# Finding the biaxial strain in the (001) plane that gives Al2SbAs (P-4m2) a chosen density

The question is at which biaxial strain in the (001) plane the density of Al2SbAs (P-4m2) reaches 4.043 g/cm³, within 0.008 g/cm³. Calculations with PBEsol+SOC in VASP answer it. The calculations cover only the settings -2, -1, 0, +1 and +2 %.

The search starts at 0 %. This gives 4.000 g/cm³.

The next run uses -1 % and gives 4.041 g/cm³. This choice follows from the last result, which was too low, and from the fact that stretching a crystal usually lowers its density. With this, the target is reached. Two runs were needed in total.